**Searching crystals that contain sodium for a given effective electron mass**

Among 11 crystals that contain sodium, the search looks for one with an effective electron mass of 0.535 mₑ (within 0.020 mₑ). Each candidate is calculated separately with WC in FLEUR. All crystal structures in this set come from an earlier relaxation with PBEsol. Earlier calculations give the band gap for every candidate, as shown in the following table.

| candidate | structure | band gap (eV) |
|---|---|---|
| NaI | rock salt | 3.62 |
| Na3Sb | P6_3/mmc | 0.44 |
| NaLiHgTe2 | P-4m2 | 0.32 |
| Na3LiH4 | Pm-3m | 3.44 |
| NaLi2Sb | P6_3mc | 0.80 |
| NaTlO | P6_3mc | 0.89 |
| NaLi2Sb | Heusler | 0.72 |
| K2NaAlF6 | Fm-3m | 7.12 |
| NaLiS | P4/nmm | 3.11 |
| NaCl | rock salt | 5.05 |
| NaLaSe2 | R-3m | 2.06 |

The choice of candidates is guided by earlier results for crystals that contain sodium. In these, a larger band gap has mostly come with a larger effective electron mass. The first candidate is NaLi2Sb (P6_3mc), and its effective electron mass comes out as 0.342 mₑ. That is below the target. The next candidate therefore has a larger band gap: NaLiS, at 3.11 eV, which gives 0.310 mₑ. Against the rule of thumb, the result moved away from the target with NaLiS. The band gap does not account for everything, so the search goes on. To bring the result up, the search picks a crystal with a larger band gap: NaCl (5.05 eV). It gives 0.392 mₑ. The last result is too low, so a crystal with a larger band gap is next: K2NaAlF6, whose band gap is 7.12 eV. It gives 0.535 mₑ. The search stops here, since this crystal is the one that was looked for.